Which of 13 crystals of space group Imm2 that contain phosphorus has a band gap of 0.63 eV, within 0.05 eV? The band gap is calculated with PBEsol in Quantum ESPRESSO 7.5, one candidate at a time.

The table lists the mean nearest-neighbour distance of each candidate from earlier calculations.

```
candidate    mean nearest-neighbour distance (Å)
Ga2In3As2P3                                 2.47
B3SbAsP                                     2.06
Al2GaP2N                                    2.16
Ga3SbP2                                     2.40
Ga2InSbP2                                   2.44
In5P3N2                                     2.31
In7As3P3N                                   2.50
Ta2AsP                                      2.54
Ga2BP3                                      2.10
AlGaInP3                                    2.40
Al3In2P5                                    2.39
Ga3AsP2                                     2.37
ZrMoP2                                      2.49
```

In earlier results for crystals of space group Imm2 that contain phosphorus, mean nearest-neighbour distance and band gap mostly move in opposite directions, a larger mean nearest-neighbour distance coming with lower values of band gap. The next candidate is chosen accordingly.

The first candidate is Ta2AsP, with a band gap of 0.00 eV.

Too low. Moving to a smaller mean nearest-neighbour distance, the next candidate is Ga3AsP2 (2.37 Å), which yields 1.29 eV.

A straight line through the last two results puts the target at a mean nearest-neighbour distance of about 2.46 Å. Of the crystals left, Ga2In3As2P3 comes nearest (2.47 Å), and it gives 0.27 eV.

The last two results, joined by a straight line, suggest a mean nearest-neighbour distance of about 2.43 Å. Among the rest, Ga2InSbP2 (2.44 Å) is nearest. It gives 0.00 eV.

Ga2InSbP2 does not follow the rule of thumb: its result is further from the target. Other factors besides the mean nearest-neighbour distance play a part, and the search continues. As the result is below the target, the next candidate should have a smaller mean nearest-neighbour distance. Al3In2P5, at 2.39 Å, comes out at 1.16 eV.

The value is too high, so Ga3SbP2 is tried next for its larger mean nearest-neighbour distance of 2.40 Å. It gives 0.65 eV.

That meets the target of 0.63 eV, and the search stops after six runs.